### Effective hole mass across crystals of three elements: finding a match to the target

Here 11 crystals of three elements are screened for an effective hole mass of 1.10 mₑ, with a tolerance of 0.07 mₑ, by calculating one candidate after the other with PBE in CP2K. These calculations start from structures that had already been relaxed with PBEsol.

For each candidate, the band gap is known from previous calculations and is shown below.

| candidate | band gap (eV) |
|---|---|
| YTaO4 (P2/c) | 4.06 |
| Al7SbAs6 (R3m) | 0.57 |
| Si5SnC6 (Cm) | 0.91 |
| SnSiO4 (C222_1) | 3.08 |
| YSc3O6 (R3) | 4.30 |
| AgPS2 (R-3) | 1.49 |
| Pb2TeS5 (C2/c) | 0.49 |
| MgZn3Se4 (Pm) | 1.51 |
| CdGeP2 (I-42d) | 0.90 |
| MgZn4O5 (P3m1) | 0.97 |
| Cd4SiS6 (Cc) | 1.53 |

Among crystals of three elements, earlier results indicate that a larger band gap usually goes with a larger effective hole mass. That trend is used to guide the search.

CdGeP2 was calculated first and gives an effective hole mass of 0.16 mₑ. As the result lies below the target, the search continues with Cd4SiS6, where the band gap is larger at 1.53 eV, and obtains 1.12 mₑ. That matches the target of 1.10 mₑ, and the search ends after two runs.